# Required biaxial strain in the (100) plane for a given density of ThSbTe (P4/nmm)

I want to know at what biaxial strain in the (100) plane the density of ThSbTe (P4/nmm) comes to 9.273 g/cm³, within 0.020 g/cm³, and I determine this from PBEsol calculations run in VASP 6.6.1. Runs are available only at -2, -1, 0, +1 and +2 %.

My first setting was +1 %, which gives 9.139 g/cm³.

Status: the value is too low. From physics, stretching a crystal usually lowers its density. I therefore ran -1 % next, which returned 9.287 g/cm³.

The result is within tolerance of the target, so no further runs are needed. Total: two runs.

For exactly 9.273 g/cm³, interpolation between the runs gives roughly -0.81 %.